I need the share of Ca replaced by Pb at which CaSe (rock salt) has a density of 7.439 g/cm³, with a tolerance of 0.200 g/cm³. To find it I ran PBE calculations in GPAW at several settings. For this check, calculations are possible at 0, 50, 75 and 100 % only, and I cannot add intermediate settings.

My first setting was 0 %, which gives 3.726 g/cm³.

I began at one end of the available settings. The value was too low, so the only settings left to try were on one side, and I continued with 50 %. It gave 5.932 g/cm³.

A linear estimate from the last two points puts the target near 84 %. I ran the closest setting, 75 %, and got 6.955 g/cm³.

The direction was right, but the step was too short. The next run is at 100 %, with 7.944 g/cm³.

No setting meets the target. The target of 7.439 g/cm³ lies between the results for 75 % and 100 %, which are neighbours, but neither is within tolerance. The closest is 75 % with 6.955 g/cm³. A straight line between the two results reaches 7.439 g/cm³ at about 87 %.

Below is a summary of each run mentioned so far, kept in the order they were made.

\begin{tabular}{lr}
\hline
share replaced (\%) & density (g/cm³) \\
\hline
0 & 3.726 \\
50 & 5.932 \\
75 & 6.955 \\
100 & 7.944 \\
\hline
\end{tabular}